The task is to find the biaxial strain in the (0001) plane at which SiGe2Sn (P3m1) has a volume per atom of 26.64 Å³, to within 0.06 Å³. I use GFN1-xTB in tblite for the runs. In this workflow I am limited to the settings 0, +1, +2 and +3 %.

At 0 %, the first calculation yields 25.55 Å³. So far the result has been too low. Stretching a crystal usually gives it more volume, which is why I chose +1 % for the next run. The result was 25.91 Å³.

A linear estimate from the last two runs puts the target near +3.0 %, so I run at +3 %, the closest setting available. It gives 26.66 Å³. The value is within the tolerance, which completes the search in three runs.

All runs described so far are summarized below, listed in the order they were made.

| strain (%) | volume per atom (Å³) |
|---|---|
| 0 | 25.55 |
| 1 | 25.91 |
| 3 | 26.66 |